At which pressure does the density of H7C11N (P2_1/c) reach 1.54 g/cm³, within 0.01 g/cm³? Calculations with rVV10 in the unnamed plane-wave code answer this. Runs can only be done at 0, 1, 2 and 4 GPa. Nothing in between is available.

Starting at 0 GPa, the calculation returns 1.47 g/cm³. The value so far is too low. Since pressure raises the density, the next run moves to 1 GPa, which gives 1.55 g/cm³.

This meets the tolerance, which ends the search after two runs. Interpolation puts the setting for exactly 1.54 g/cm³ at roughly 0.88 GPa.